We want to find the biaxial strain in the (0001) plane at which W2MoN3 (R3) has a mean nearest-neighbour distance of 1.979 Å, allowing 0.001 Å either way. Each run is a calculation with PBEsol in VASP 6.6.1. Runs are available at -1.6, -0.8, 0, +0.8 and +1.6 % and at no other settings.

A first calculation at +1.6 % yields 1.977 Å. The value from the first run, made at the end of the range, is too low. The remaining settings all lie on one side, so +0.8 % comes next. It yields 1.979 Å. That is within the tolerance, and no further runs are needed.